Our task is to find, among 11 films that contain cadmium, a crystal whose electron affinity is 3.693 eV, within 0.060 eV. Each candidate is calculated in turn with HSE06, using VASP 6.6.1. Before these calculations, the structures were relaxed with a different method, PBE.

Earlier calculations have already provided the band gap for all candidates. They are collected in the following table.

```
candidate        crystal structure                    film  band gap (eV)
MgZnCdO3(001)                    –  9 Å, Cd at the surface            1.4
MgCdTe2(11-20)                 R3m                   7.0 Å            2.6
CdHgS2(11-20)                  R3m                   6.3 Å            2.2
ZnCdO2(11-20)                 P3m1                   6.9 Å            2.2
Cd2TeSe(11-20)                P3m1                   6.8 Å            2.4
CdTe(110)              zinc blende                   4.7 Å            2.7
Cs2CdF4(001)                I4/mmm                   7.4 Å            5.7
Cd2AsCl(11-20)                P3m1                   9.0 Å            1.4
ZnCdSeS(11-20)                P3m1                   8.2 Å            2.8
KCdCl3(010)                   Pnma                   4.1 Å            5.6
AlInCdO4(11-20)                R3m                   6.7 Å            2.6
```

Earlier results for films that contain cadmium show that those with a larger band gap mostly have a smaller electron affinity. We use this to guide the choice. The search opens with MgCdTe2(11-20). Its electron affinity is 3.381 eV. Since we are below the target, we choose a crystal with a smaller band gap. CdHgS2(11-20), at 2.2 eV, gives 4.182 eV. A linear estimate from the last two results points to a band gap of about 2.4 eV. Of those left, Cd2TeSe(11-20) is nearest at 2.4 eV. It gives 3.712 eV. This is the crystal we were looking for, and the search ends here after three runs.